## Choosing the biaxial strain in the (001) plane for a wanted density of Ga2In6Te3Se5 (Pm)

Aim: find the biaxial strain in the (001) plane at which Ga2In6Te3Se5 (Pm) has a density of 5.42 g/cm³, within 0.01 g/cm³, using r2SCAN+D3(BJ) in VASP. Calculations can be done at -2, -1, 0, +1 and +2 % and at no other settings.

First run at −2 %: 5.57 g/cm³.

The value so far is too high. Since stretching a crystal usually lowers its density, the next run uses 0 %, which gives 5.42 g/cm³. The target, 5.42 g/cm³, is reached within tolerance, so the search ends here after two runs.